Calculations with PBE+D3(BJ) in VASP, done one candidate at a time, are used to find which of 13 crystals that contain oxygen has a band gap of 4.89 eV within 0.20 eV. All structures were first relaxed with PBE.

The table lists the candidates with their known mean atomic masses.

```
candidate   structure  mean atomic mass (u)
LaSO             Cmce                  62.3
Sn3PbO8          Cmmm                  57.6
MgZn4CdO6          Cm                  41.2
Ca3ZnCu2O6       P2/m                  34.1
Si2GeO6          C222                  25.0
InCuO2           P3m1                  52.6
CaMgSi2O6        C2/c                  21.7
SiO2               C2                  20.0
MgGaInO4          R3m                  39.0
SnSiO4       I4_1/amd                  35.1
Zn3Sn2O5         Imm2                  51.4
AlAsO4         P3_221                  27.7
AlGa2InO6          R3                  37.7
```

Within crystals that contain oxygen, earlier results link a higher mean atomic mass to a smaller band gap in most cases, which guides the choice of candidates.

The search opens with SnSiO4, whose band gap comes out as 1.93 eV.

With the result too low, SiO2 is chosen for its lower mean atomic mass of 20.0 u. It returns 5.65 eV.

A straight line through the last two results puts the target at a mean atomic mass of about 23.1 u. Of the remaining candidates, CaMgSi2O6 comes nearest (21.7 u) and gives 4.96 eV.

With this result, the crystal sought has been found, and the search stops after three runs.